The goal is a crystal with a Debye temperature of 329 K, within 20 K, from a pool of 12 crystals of space group P-6m2 that contain molybdenum. Calculations with PBEsol, run in the unnamed plane-wave code, check the candidates one by one. We already have the mean atomic mass of each crystal, as listed here.

| candidate | mean atomic mass (u) |
|---|---|
| V3MoN4 | 38 |
| TaRh6Mo | 112 |
| NbRuMoC | 75 |
| TaPt6Mo | 181 |
| VMo3N4 | 49 |
| TaMo2CN2 | 69 |
| TaMo3N4 | 66 |
| TaMoC2 | 75 |
| Ta2MoN3 | 83 |
| CrMo3C2N2 | 49 |
| Mo2SbP | 86 |
| NbMo3N4 | 55 |

Within crystals of space group P-6m2 that contain molybdenum, earlier results link a higher mean atomic mass to a lower Debye temperature in most cases. That link steers the choice.

The search starts with Ta2MoN3, whose Debye temperature turns out to be 597 K. The value is above the target, so the next choice is TaRh6Mo, with a higher mean atomic mass of 112 u, and it gives 471 K. That is too high, so the next candidate should have a higher mean atomic mass: TaPt6Mo, at 181 u. It gives 323 K. This crystal meets the target, and the search stops here.